We have 9 crystals of space group Cm and want one whose formation energy is −0.245 eV/atom, give or take 0.050 eV/atom. The formation energy is calculated with PBE in VASP, one candidate at a time.

Here is the mean nearest-neighbour distance of every candidate, as found in earlier calculations.

\begin{tabular}{lr}
\hline
candidate & mean nearest-neighbour distance (Å) \\
\hline
In3AsP2 & 2.5953 \\
Ti3Mo5CN7 & 2.1531 \\
Hf5P3CN & 2.3370 \\
Ag2As2Se3S3 & 2.3909 \\
Sc2ZrSiO7 & 1.8410 \\
Si3Ge4Sn3 & 2.5232 \\
ScGa3In2N6 & 2.0259 \\
Pt2Sn2SeS7 & 2.4461 \\
Pd3Rh3Bi5Sb & 2.7727 \\
\hline
\end{tabular}

Among crystals of space group Cm, a larger mean nearest-neighbour distance has mostly gone with a higher formation energy in earlier results, so that is our guide here.

1. First up is Hf5P3CN, with a formation energy of −1.153 eV/atom.
2. That is too low, so we moved to a crystal with a larger mean nearest-neighbour distance: In3AsP2, at 2.5953 Å. It gives −0.230 eV/atom.

This is the one we were looking for, found after two runs.